This search covers 9 crystals of space group P-3m1. The goal is a formation energy of −1.5652 eV/atom, within 0.1000 eV/atom. Candidates are calculated one at a time with r2SCAN in VASP.

The table below lists the mean nearest-neighbour distance of each candidate from earlier calculations.

```
candidate    mean nearest-neighbour distance (Å)
CoAgSn2                                    2.618
In6Au2Sn                                   2.867
NaCu4S4                                    2.288
HfTiNbN3                                   2.179
TiSiO4                                     1.686
HfTi2Pb3O9                                 2.103
Mg2PbS3                                    2.682
Ta3Nb3As4C2                                2.455
ScTlCu2O4                                  1.918
```

Among crystals of space group P-3m1, a larger mean nearest-neighbour distance mostly goes with a higher formation energy. This is known from earlier results. It guides the choice of candidates. The first calculation is for Ta3Nb3As4C2. It gives −0.3240 eV/atom. Too high. We move to a smaller mean nearest-neighbour distance and choose ScTlCu2O4 (1.918 Å). The result is −1.6312 eV/atom. The value agrees with −1.5652 eV/atom within the tolerance. So this crystal is the one we wanted.